The goal is to find the pressure that brings the minimum optical phonon frequency of ZrO2 (P4_2/nmc) to 126 cm⁻¹, with a tolerance of 3 cm⁻¹. Each run is a PBEsol calculation in Quantum ESPRESSO. The settings you can choose from are 0, 2.5, 5 and 7.5 GPa, and nothing in between can be run.

At 0 GPa, the first calculation gives 115 cm⁻¹. Our first run sat at the end of the range of settings, and its value came out too low. Only settings on one side remain, so we try 5 GPa next, which gives 143 cm⁻¹. From a straight line through the last two points, the target should lie near 2.0 GPa. The closest setting we can use is 2.5 GPa, and there the result is 132 cm⁻¹. Between 0 GPa and 2.5 GPa there is no other setting to try, and the target of 126 cm⁻¹ falls between their results. Neither result is within the tolerance. We report 2.5 GPa as the closest, with 132 cm⁻¹, and note that a straight line between the two results crosses 126 cm⁻¹ at about 1.6 GPa.